## Determination of the biaxial strain in the (0001) plane yielding a specified mean nearest-neighbour distance for In3SbAsN (P3m1)

The question is at which biaxial strain in the (0001) plane the mean nearest-neighbour distance of In3SbAsN (P3m1) comes to 2.4527 Å, within 0.0008 Å. It was answered by calculations with r2SCAN using the unnamed code. Runs are restricted to the settings -0.8, 0, +0.8 and +1.6 %.

At 0 %, the first calculation yielded 2.4551 Å.

The result up to this point was too high. This, together with the fact that stretching a crystal usually moves its atoms apart, led to -0.8 % being calculated next, and 2.4513 Å was obtained. The search was concluded without success. Neighbouring settings -0.8 % and 0 % give results on either side of 2.4527 Å, but outside the tolerance. A linear estimate puts the target at roughly -0.51 %, while the best available result is 2.4513 Å, for -0.8 %.